Calculations with PET-OMat-S in UPET are used to find a strain along [001] under uniaxial stress for EuMg (CsCl type). At that setting, the volume per atom should equal 31.940 Å³ within 0.010 Å³. Only the settings -3, -2, -1 and 0 % can be computed. Values between them are not available.

The first setting is 0 %. It gives 32.012 Å³. The current value is too high. We recall that stretching a crystal usually gives it more volume. This points to -2 % as the next setting, and the calculation gives 31.851 Å³. Drawing a straight line through the last two points, we expect the target near -0.9 %. The run at -1 %, the nearest setting, gives 31.936 Å³. The target of 31.940 Å³ is thus met. The search required three runs.